### ZrC (rock salt): finding the share of Zr replaced by Nb that gives the wanted shear modulus

At what share of Zr replaced by Nb does the shear modulus of ZrC (rock salt) come to 205.93 GPa within 2.00 GPa? I determined this with PBEsol calculations in VASP 6.6.1. The available runs cover 0, 25, 50 and 100 % and nothing in between.

I start at 50 % and get 198.42 GPa. The result lies below the target. I do not yet know which way to go, so I try 100 %, which gives 206.23 GPa. At 100 % I get 206.23 GPa, which meets the target of 205.93 GPa. In total I made two runs.